Screening crystals of space group R-3m for a given elastic constant C44

Which of 10 crystals of space group R-3m has an elastic constant C44 of 31.90 GPa, within 5.00 GPa? The elastic constant C44 is calculated with MACE-MPA-0 in MACE 0.3.16, one candidate at a time.

The following table lists the mean nearest-neighbour distance of the candidates. All values come from earlier calculations.

| candidate | mean nearest-neighbour distance (Å) |
|---|---|
| Cd2SbI | 3.058 |
| LaTlSe2 | 3.129 |
| ZrTaNb2N4 | 2.222 |
| TaNb2CrN4 | 2.149 |
| Co2Ag3 | 2.762 |
| Cs4SeS | 3.591 |
| Al2Cu3Ag3 | 2.616 |
| CaNiO2 | 2.225 |
| Ti2Nb2MoC5 | 2.195 |
| Fe3Ni4Pt | 2.574 |

For crystals of space group R-3m, a larger mean nearest-neighbour distance mostly goes with a lower elastic constant C44. The search uses this trend to pick candidates.

For Cs4SeS, the first candidate, the elastic constant C44 is 8.91 GPa.

Since the result is too low, Cd2SbI comes next. Its mean nearest-neighbour distance of 3.058 Å is smaller. The calculation gives 3.28 GPa.

Cd2SbI does not follow the rule of thumb. Its result is further from the target. Other factors besides the mean nearest-neighbour distance must matter. We go on. Since the result is too low, Co2Ag3 comes next. Its mean nearest-neighbour distance of 2.762 Å is smaller. The calculation gives 30.39 GPa.

The crystal matches the target within the tolerance. The search ends.